At which strain along [11-20] under uniaxial stress does the transverse strain of TiReW2S8 (P3m1) reach -0.252 %, within 0.040 %? Calculations with PBE+D3(BJ) in GPAW 26.7.0 are used to find it. Only the settings -2, -1, +1 and +2 % are available for runs.

Starting at -1 % gives 0.217 %.

The current value is too high. Since a crystal that is stretched in one direction usually shrinks across it, the next run uses +1 %, which gives -0.235 %. This is within the tolerance, and the search ends after two runs.